The question is which share of Tl replaced by In gives CsTlI2 (P-3m1) a volume per atom of 52.50 Å³, to within 0.03 Å³, and it is answered by PBE calculations in VASP. Here the available settings are 0, 25, 50, 75 and 100 %, and results exist for no others.

At 75 %, the first run gives a value of 52.00 Å³. This is too low, and with a single run it is not clear which way to go, so a second run is made at 100 %. It gives 51.84 Å³. The value moved away from the target. A run on the other side, at 25 %, gives 52.32 Å³. The value moved the right way but not far enough. A run further on, at 0 %, gives 52.49 Å³. This is within the tolerance, so the search ends here after four runs.